At what biaxial strain in the (001) plane does the maximum zone-centre phonon frequency without LO shift of LiAl (Fd-3m) reach 366.83 cm⁻¹, within 0.40 cm⁻¹? We answer this with PBEsol calculations in VASP 6.6.1. The settings open to us are limited to -1.5, -0.75, 0, +0.75 and +1.5 %.

The run at -1.5 % comes out at 377.63 cm⁻¹. Starting from an extreme setting gave a value above the target. That leaves only the settings on one side, and 0 % comes next, at 368.33 cm⁻¹. Since the last step did not go far enough, we went on to +0.75 %. It gives 366.80 cm⁻¹. That falls within the tolerance, which ends the search after three runs.